Among 10 crystals that contain sodium, is there one whose band gap comes to 2.86 eV, within 0.20 eV? The band gap of each candidate is worked out in turn, using r2SCAN in VASP. The table that follows sets out the mean nearest-neighbour distance for each candidate, taken from earlier calculations.

```
candidate	mean nearest-neighbour distance (Å)
NaAu (CsCl type)	3.00
Na5H7Se4O18 (P-1)	1.50
NaSeCN (R3m)	1.69
K3NaCuCl6 (R-3m)	2.66
NaLaHfTiO6 (F-43m)	2.12
RbNaH2 (P4/mmm)	2.78
NaLiLa2Hf4O12 (P1)	2.11
Na3SiH7 (P4/mbm)	1.88
NaZn4As3 (P4/mmm)	2.63
NaCuH2S2 (Pccm)	1.76
```

Earlier results for crystals that contain sodium show that those with a larger mean nearest-neighbour distance mostly have a smaller band gap, which helps to guide the choice.

We start with NaSeCN, which gives 3.57 eV. Since the value is above the target, a crystal with a larger mean nearest-neighbour distance comes next. Na3SiH7, whose mean nearest-neighbour distance is 1.88 Å, yields 2.95 eV. This is the crystal being sought, so the search ends here.